**A search of crystals that contain arsenic for a given band gap**

Exercise: which of 9 crystals that contain arsenic has a band gap of 3.02 eV, within 0.07 eV? The band gap is calculated one candidate at a time with PBE in ABINIT.

The candidates and their known mean atomic masses:

```
candidate,mean atomic mass (u)
LiAlAs2O7 (C2),26.9
Al4B2Sb4AsP (P3m1),60.2
InBAsP (Pmm2),57.9
Mg2AsI (R3m),62.6
K2Be2BiAs (P-6m2),63.4
Zn2As2O7 (C2/m),35.7
Al2GaIn3As4P2 (C2),69.1
AlGa2AsP2 (Imm2),50.5
Li2AsPSe4 (P1),54.5
```

Earlier results for crystals that contain arsenic show that those with a higher mean atomic mass mostly have a smaller band gap. This guides the choice of the next candidate.

Start with Li2AsPSe4. The result is 0.65 eV.

The result is below target, so a lower mean atomic mass is called for. Zn2As2O7 has 35.7 u and comes out at 1.74 eV.

This is too low, so a crystal with a lower mean atomic mass is tried next: LiAlAs2O7, whose mean atomic mass is 26.9 u. It gives 3.04 eV.

This is the required crystal. The search took three runs.